Which biaxial strain in the (0001) plane gives Lu2O3 (P-3m1) the wanted strain normal to the plane

The target is a strain normal to the plane of −0.8 % for Lu2O3 (P-3m1), with a tolerance of 0.2 %. The setting varied is biaxial strain in the (0001) plane. Each run is an LAK calculation in VASP 6.6.1. Only -1.5, -0.75, +0.75 and +1.5 % can be used as settings.

At +1.5 %, the first result is −1.6 %. The last result was too low. The choice of the next setting follows from the fact that a crystal that is stretched in a plane usually gets thinner across it. That setting is −0.75 %. It yields 0.9 %.

The next setting comes from a straight line through the last two runs, which gives about +0.78 %. The nearest available choice is +0.75 %. The run there gives −0.8 %. This is within the tolerance of the target. The search ends.